The task: find the strain along [0001] under uniaxial stress at which ZrN (NiAs type) has a maximum zone-centre phonon frequency without LO shift of 742.82 cm⁻¹, within 0.90 cm⁻¹. We use SevenNet-l3i5 in SevenNet 0.13.0 for each run. Keep the available settings in mind. They are -1, -0.5, 0, +0.5 and +1 %, and nothing in between.

The first run, at +0.5 %, gives 730.75 cm⁻¹. That is too low. One run does not tell us which way to go, so we try a second setting, 0 %. It gives 735.76 cm⁻¹. The linear estimate from the last two runs is about -0.70 %. The nearest setting is -0.5 %. There we get 739.90 cm⁻¹. From the last two runs, a linear estimate puts the target at about -0.85 %. We take -1 %, the closest available. It gives 743.19 cm⁻¹. This is close enough to the target of 742.82 cm⁻¹, and we stop after four runs.